### Determination of the pressure that sets the density of ScN (rock salt)

Question: at which pressure does the density of ScN (rock salt) reach 4.43 g/cm³, within 0.01 g/cm³? Calculations with PET-OMAD-S in UPET are used to answer it. Only the settings 0, 1.5, 3 and 6 GPa are accessible to the calculations.

The first run, at 0 GPa, gives 4.40 g/cm³.

So far the result is too low. It is known that pressure raises the density. The next setting is therefore 1.5 GPa, and it yields 4.43 g/cm³.

This is within the tolerance of the target, and the search stops after two runs.